The aim here is to find the pressure at which K2LuAgCl6 (Fm-3m) has a minimum direct gap of 5.521 eV, give or take 0.008 eV, using calculations with HSE06+D3(BJ)-ATM in the unnamed plane-wave code. The crystal structures had already been relaxed with PBE before these calculations were made. The calculations can only be run at a fixed set of settings, however: 0, 1, 2 and 4 GPa.

A first calculation at 0 GPa comes out at 5.474 eV.

The search began at an extreme setting, and the result came out too low. That leaves settings on one side only. Trying 1 GPa next gives 5.519 eV.

Close enough to the target of 5.521 eV, that result ends the search.